This entry searches 11 crystals that contain yttrium for a maximum zone-centre phonon frequency without LO shift of 739.50 cm⁻¹ within 20.00 cm⁻¹, calculating one candidate at a time by MACE-MPA-0 in MACE. For each candidate, the table gives its bulk modulus from earlier calculations.

```
candidate	structure	bulk modulus (GPa)
Y2TaBiO7	Imma	152.2
Y2Sc3N5	C2/m	189.6
YSc3Ga3In2P9	P31m	89.9
LaLu3Y2O9	Cm	141.3
YPbPS	P4/mmm	67.9
LuYAl2O6	Pm	170.7
Y2ScInO6	R3	143.7
YScSb	P4/nmm	70.7
KYCo2O6	P4/mmm	142.4
YAlO3	cubic perovskite	191.2
Y4GaN5	R-3m	154.8
```

Earlier results for crystals that contain yttrium show that those with a higher bulk modulus mostly have a higher maximum zone-centre phonon frequency without LO shift, and I use this to guide the choice. A first calculation, for YSc3Ga3In2P9, gives a maximum zone-centre phonon frequency without LO shift of 295.47 cm⁻¹. That is too low, so I turn to a crystal with a higher bulk modulus: LuYAl2O6, whose bulk modulus is 170.7 GPa. It gives 640.71 cm⁻¹. Since the result lies below the target, I choose a candidate with a higher bulk modulus. It is Y2Sc3N5 (189.6 GPa), and the result is 608.15 cm⁻¹. The result for Y2Sc3N5 moved away from the target, against the rule of thumb, so bulk modulus is not all that counts. I continue the search. To bring the value up I take YAlO3, whose bulk modulus of 191.2 GPa is higher. It yields 744.69 cm⁻¹. This is the crystal I was looking for.